Among 14 crystals of space group P3m1 that contain palladium, we search for one with a Fermi velocity of 3.1 ×10⁵ m/s within 0.2 ×10⁵ m/s, calculating each candidate separately with PBE in VASP 6.6.1.

Earlier calculations provide the mean nearest-neighbour distance of each candidate, as listed below.

\begin{tabular}{lr}
\hline
candidate & mean nearest-neighbour distance (Å) \\
\hline
InAgAuPd & 2.82 \\
NaPdPtSb & 2.73 \\
InNiAgPd & 2.69 \\
CoPd & 2.57 \\
PdPtSbAs & 2.69 \\
CoCuPd & 2.56 \\
CdPdPtSb & 2.74 \\
CoPdGe & 2.48 \\
NiPdBiSb & 2.68 \\
CoNiPd & 2.51 \\
InNiPdSn & 2.61 \\
InCuAgPd & 2.74 \\
NiAgPdSn & 2.65 \\
PdPtAsI & 2.70 \\
\hline
\end{tabular}

The next candidate was chosen using a trend from earlier results for crystals of space group P3m1 that contain palladium: a larger mean nearest-neighbour distance mostly goes with a higher Fermi velocity.

1. Starting with InNiAgPd, the calculated Fermi velocity is 4.6 ×10⁵ m/s.
2. This is too high, so a crystal with a smaller mean nearest-neighbour distance is next: InNiPdSn, whose mean nearest-neighbour distance is 2.61 Å. It gives 5.6 ×10⁵ m/s.
3. InNiPdSn moves the result away from the target instead of closer, so other factors besides the mean nearest-neighbour distance matter. The search goes on. Since the value is too high, the next candidate is CoPdGe, with a smaller mean nearest-neighbour distance of 2.48 Å. Its result is 2.8 ×10⁵ m/s.
4. A straight line through the last two results puts the target at a mean nearest-neighbour distance of about 2.49 Å. Of the remaining candidates, CoNiPd comes nearest (2.51 Å), and it gives 2.9 ×10⁵ m/s.

This crystal is therefore the one the search was looking for.